**Setting the lattice parameter a of Al4BiSb3 (P-4m2) through the choice of share of Sb replaced by As**

At which share of Sb replaced by As does the lattice parameter a of Al4BiSb3 (P-4m2) come to 4.1454 Å, within 0.0100 Å? This is determined with PET-OMAD-S in UPET. The accessible settings are limited to 0, 33.3, 50, 83.3 and 100 %.

At 100 %, the first run yields 4.1050 Å. The first run used an extreme setting and gave a value below the target, so only settings on one side remain. The next is 50 %, which gives 4.2473 Å.

A linear estimate from the last two runs puts the target at about 86 %. The nearest setting available is 83.3 %, which gives 4.1523 Å. This is within tolerance: 83.3 % gives 4.1523 Å, found in three runs.